## A search of crystals of three elements for a specified formation energy

Using LDA in Quantum ESPRESSO 7.5, we compute the formation energy of 12 crystals of three elements one by one until a candidate reaches −0.53 eV/atom within 0.10 eV/atom.

Earlier calculations provide the volume per atom of each candidate, listed in the following table.

| candidate | structure | volume per atom (Å³) |
|---|---|---|
| Ti3AlCu2 | P4/mmm | 13.903 |
| LaNbO4 | C2/c | 13.199 |
| In2SbAs | R3m | 30.368 |
| CaHfO3 | cubic perovskite | 13.163 |
| NbAlCo2 | P4/mmm | 12.089 |
| BeHgS2 | R3m | 18.675 |
| B2SbN | P-6m2 | 14.859 |
| InHO2 | Pmn2_1 | 9.513 |
| Hf5CN4 | R-3m | 11.312 |
| Li2AuAs | Heusler | 13.958 |
| CuAg5Sn6 | P-3m1 | 20.893 |
| GaBiN2 | P3m1 | 15.251 |

In earlier results for crystals of three elements, crystals with a larger volume per atom mostly show a higher formation energy. The search relies on this trend. Our first calculation, for B2SbN, gives 1.53 eV/atom. To bring the value down, we move to InHO2, which has a smaller volume per atom (9.513 Å³). Its result is −1.75 eV/atom. A straight line through the last two results puts the target at a volume per atom of about 11.501 Å³. Of the remaining candidates, Hf5CN4 comes closest (11.312 Å³) and gives −1.98 eV/atom. Hf5CN4 departs from the expected trend and moves the value away from the target. Other factors than the volume per atom play a role, and the search continues. A larger volume per atom should raise the result, so we calculate Li2AuAs, with 13.958 Å³, and find −0.51 eV/atom. This crystal fulfils the criterion, which concludes the search.